At which pressure does the lattice parameter c of ZnPbS2 (R-3m) come to 19.240 Å, within 0.020 Å? We find out with PBEsol in CP2K 2026.2. The runs exist for 0, 2, 4 and 6 GPa, and for no other settings.

At 4 GPa the calculation gives 19.191 Å.

Our current result is too low. Because pressure usually shortens the lattice parameters, we choose 2 GPa next. That run gives 19.311 Å. Two neighbouring settings, 2 GPa and 4 GPa, enclose the target of 19.240 Å. Still, both results miss the tolerance, and no setting lies between them. We take 4 GPa as the closest, at 19.191 Å. The straight-line estimate for the target is about 3.2 GPa.